Goal: a volume per atom of 13.79 Å³ for Ba2TiNbO6 (P4/mmm), within 0.04 Å³, by adjusting the biaxial strain in the (001) plane. All runs use optB88-vdW in VASP 6.6.1. In this workflow I am limited to the settings -2, -1, 0, +1 and +2 %.

Starting at 0 %, I get 13.52 Å³. The value so far is too low. Since stretching a crystal usually gives it more volume, I moved to +1 %, which gave 13.70 Å³. Moving the same way again, I run at +2 %, since the last step did not go far enough. The result is 13.89 Å³. The search ends without a match. The target of 13.79 Å³ lies between the results for +1 % and +2 %, two neighbouring settings, but neither result is within the tolerance. The closest is +1 %, with 13.70 Å³. A straight line between the two results reaches the target at about +1.5 %.